**Finding the pressure at which InCu2Ag (F-43m) attains a chosen lattice parameter a**

At what pressure does InCu2Ag (F-43m) reach a lattice parameter a of 6.1763 Å, within 0.0060 Å? I addressed this with a series of WC calculations in SIESTA 5.4.2. Calculations can be carried out only at the following settings: 0, 2, 4, 6 and 8 GPa.

The first run, at 0 GPa, gave 6.2598 Å. The value obtained so far was too high. Since pressure usually shortens the lattice parameters, I chose 4 GPa as the next setting, which gave 6.1976 Å. From a linear estimate through the last two points, the target should lie at roughly 5.4 GPa. I chose 6 GPa as the nearest available setting, which gave 6.1724 Å. With this value inside the tolerance, I stopped the search after three runs in total.